The density of states near the Fermi level of films that contain arsenic: locating a chosen value

Which of 8 films that contain arsenic has a density of states near the Fermi level of 0.78 states/eV per atom, within 0.01 states/eV per atom? The density of states near the Fermi level is calculated with PBEsol in GPAW 26.7.0 for one candidate at a time.

Earlier calculations provide the mean nearest-neighbour distance for every candidate, as collected in the following table.

```
candidate        crystal structure    film  mean nearest-neighbour distance (Å)
SrNiCuAs2(100)               I-4m2   8.3 Å                                 2.49
SrMn2As2(11-20)              P-3m1   5.9 Å                                 2.50
LaCo2As2(101)               I4/mmm   3.7 Å                                 2.38
TaSiAs(100)                 P4/nmm   7.0 Å                                 2.56
SrNi2As2(101)               I4/mmm  11.4 Å                                 2.45
CaPd2As2(100)               I4/mmm   6.4 Å                                 2.57
MoAs2(100)                    C2/m  11.9 Å                                 2.54
LiMnAs(100)                 P4/nmm   5.7 Å                                 2.41
```

Since earlier results for films that contain arsenic show a larger mean nearest-neighbour distance mostly going with a lower density of states near the Fermi level, the candidates are chosen accordingly. The search starts with SrNiCuAs2(100), which gives 0.44 states/eV per atom. Too low a result calls for a smaller mean nearest-neighbour distance, and LaCo2As2(101), with 2.38 Å, gives 0.93 states/eV per atom. On a straight line through the two latest results, the target lies near a mean nearest-neighbour distance of 2.41 Å. Among the remaining candidates, LiMnAs(100) (2.41 Å) is closest and yields 0.54 states/eV per atom. Taken together, the results so far and the rule guiding the search place the sought crystal at a mean nearest-neighbour distance between 2.38 Å and 2.41 Å. None of the candidates not yet computed falls in that range, so the search closes after three runs without a match. The nearest value came from LaCo2As2(101), at 0.93 states/eV per atom.